The question is at which strain along [100] under uniaxial stress the volume per atom of CoPdSi2 (P2_1) reaches 12.28 Å³, within 0.01 Å³, and r2SCAN calculations in VASP are used to find it. We can run the calculation at -2.4, -1.2, 0, +1.2 and +2.4 % and at no other setting.

The first run, at 0 %, gives 12.24 Å³. Because stretching a crystal usually gives it more volume, a result that is too low points toward +2.4 %. Running that setting gives 12.31 Å³. From a straight line through the last two runs, the target should be met at around +1.4 %. The closest setting is +1.2 %, and it gives 12.28 Å³. The result is within the tolerance, which ends the search after three runs.